Target: band gap of SnPbO2 (P4mm) equal to 0.892 eV, within 0.030 eV. The biaxial strain in the (001) plane needed is found from HSE06 calculations in VASP. The crystal structures had been relaxed beforehand with PBE+D3(BJ). Only the settings -4.5, -3, -1.5 and 0 % are available for calculation.

The first run is made at 0 %. Result: 1.122 eV.

With the first value too high and the first setting already at the edge of the range, all remaining candidates lie on one side. The run at −3 % followed, giving 0.682 eV.

A straight line through the last two runs reaches the target at about −1.6 %. The nearest available setting, −1.5 %, gives 0.897 eV.

This falls within the tolerance, so no further settings were tried.